Among 10 vanadium-doped crystals that contain carbon, we looked for a crystal with a change in volume per atom of 0.318 %, within 0.040 %. Each candidate was calculated separately with PBEsol in Quantum ESPRESSO.

We started from the distance to the site's neighbours of the candidates, which earlier calculations had already provided, as given below.

| candidate | crystal structure | defect | mean distance to neighbours (Å) |
|---|---|---|---|
| Hf2TiC3 | P-3m1 | V-doped, cell of 24 atoms | 2.17 |
| HfTiC | Cmmm | V-doped, cell of 24 atoms | 2.05 |
| TiTaC2 | R-3m | V-doped, cell of 28 atoms | 2.15 |
| Ti2CN | R-3m | V-doped, cell of 28 atoms | 2.10 |
| TiTaNb2C2 | P3m1 | V-doped, cell of 24 atoms | 2.05 |
| TiMoCN | P3m1 | V-doped, cell of 36 atoms | 2.13 |
| ZrTi2CN2 | I4/mmm | V-doped, cell of 30 atoms | 2.17 |
| TaW2Mo2C5 | P3m1 | V-doped, cell of 40 atoms | 2.17 |
| TiSiC2 | P6_3mc | V-doped, cell of 32 atoms | 1.92 |
| Si6Ge5C | P3m1 | V-doped, cell of 36 atoms | 2.40 |

Earlier results for vanadium-doped crystals that contain carbon showed that those with a larger distance to the site's neighbours mostly had a larger change in volume per atom, and this guided the choice of candidates. First, V-doped Ti2CN was calculated, giving a change in volume per atom of -0.770 %. That was too low, so a crystal with a larger distance to the site's neighbours came next: V-doped Si6Ge5C, whose distance to the site's neighbours was 2.40 Å. It gave 0.293 %. With this result close enough to 0.318 %, the search among the crystals was complete.